**Searching films that contain oxygen for a target electron affinity**

Among 11 films that contain oxygen, the workflow searches for one with an electron affinity of 4.518 eV within 0.100 eV. The electron affinity is obtained from r2SCAN+rVV10 calculations in the unnamed plane-wave code, one candidate at a time.

Earlier calculations provide the band gap for every candidate, as shown in the following table.

```json
[
  {"candidate": "HfSnO4(010)", "crystal structure": "Cmmm", "film": "6.9 Å", "band gap (eV)": 3.3},
  {"candidate": "HfTiO4(100)", "crystal structure": "C2/m", "film": "10.3 Å", "band gap (eV)": 2.7},
  {"candidate": "Na2GaCoO4(010)", "crystal structure": "C2/m", "film": "7.3 Å", "band gap (eV)": 0.6},
  {"candidate": "ZrTiO4(100)", "crystal structure": "Pmma", "film": "5.8 Å", "band gap (eV)": 2.6},
  {"candidate": "BeO(001)", "crystal structure": "P4_2/mnm", "film": "12.1 Å", "band gap (eV)": 6.1},
  {"candidate": "MgSiO3(110)", "crystal structure": "Cmcm", "film": "5.2 Å", "band gap (eV)": 4.3},
  {"candidate": "TiO2(110)", "crystal structure": "rutile", "film": "9.6 Å", "band gap (eV)": 1.8},
  {"candidate": "LiTaO3(11-20)", "crystal structure": "R3c", "film": "10.4 Å", "band gap (eV)": 4.0},
  {"candidate": "TaGaO4(010)", "crystal structure": "P2/c", "film": "16.7 Å", "band gap (eV)": 3.8},
  {"candidate": "In2O3(11-20)", "crystal structure": "R-3c", "film": "11.0 Å", "band gap (eV)": 1.1},
  {"candidate": "YPO4(110)", "crystal structure": "I4_1/amd", "film": "4.9 Å", "band gap (eV)": 5.0}
]
```

Earlier results for films that contain oxygen show that those with a larger band gap mostly have a smaller electron affinity. The next candidate is chosen with this in mind. The first candidate is BeO(001), with a calculated electron affinity of 1.170 eV. Since the value is too low, a candidate with a smaller band gap is chosen next. This is TiO2(110), whose band gap is 1.8 eV, and its result is 5.960 eV. By a straight line through the two latest results, the target lies near a band gap of 3.1 eV. So next is HfSnO4(010), at 3.3 eV: 4.572 eV. This value matches 4.518 eV within the tolerance, so this crystal is the one that was looked for.